At which pressure does the lattice parameter b of WSnS4 (P2/m) reach 3.4232 Å, within 0.0020 Å? This section answers the question with rev-vdW-DF2 calculations in VASP 6.6.1. Calculations are available at 0, 1, 2 and 3 GPa and at no other settings.

As a starting point, we take 0 GPa. The result is 3.4555 Å.
We know that pressure usually shortens the lattice parameters. With the current value too high, this points to 1 GPa as the next setting, which gives 3.4388 Å.
A linear estimate from the last two runs puts the target near 1.9 GPa. The nearest setting we can use is 2 GPa. It gives 3.4234 Å.
That is close enough to 3.4232 Å, and no further runs are needed.